The aim is to find the pressure at which the density of Bi (P4/nmm) reaches 10.093 g/cm³ within 0.070 g/cm³. Each run uses PET-OMat-S in UPET 0.3.1. Only the settings 0, 1.5, 3 and 4.5 GPa are available for calculation.

A first calculation at 0 GPa gives 9.876 g/cm³. The search has so far given a value that is too low. We used the fact that pressure raises the density to choose the next setting. That setting is 1.5 GPa. The result is 10.216 g/cm³. The results for 0 GPa and 1.5 GPa lie on either side of the target of 10.093 g/cm³. These two settings are neighbours in the available set. Both results miss the tolerance. The nearer one belongs to 1.5 GPa and equals 10.216 g/cm³. The target would be reached at about 1.0 GPa on a straight line between them.